The task is to find the shear strain between [010] and [001] at which the mean nearest-neighbour distance of NiPtGe2 (Pmn2_1) reaches 2.4096 Å, within 0.0004 Å. Calculations with PBEsol in GPAW answer it. The search is limited to 0, +1.8, +3.6 and +5.4 %. Runs cannot be made at any other setting.

The opening run uses 0 %. It yields 2.4179 Å. No setting lies past the one used first. That first value was too high. The search can therefore move in one direction only. It moves to +1.8 %, which gives 2.4178 Å. The change helped but was not enough. A run further on, at +3.6 %, gives 2.4141 Å. The last two runs define a straight line. It meets the target near +5.8 %. The run is made at +5.4 %, the nearest setting, and gives 2.4094 Å. The result meets the target of 2.4096 Å within the tolerance. The search stops after four runs.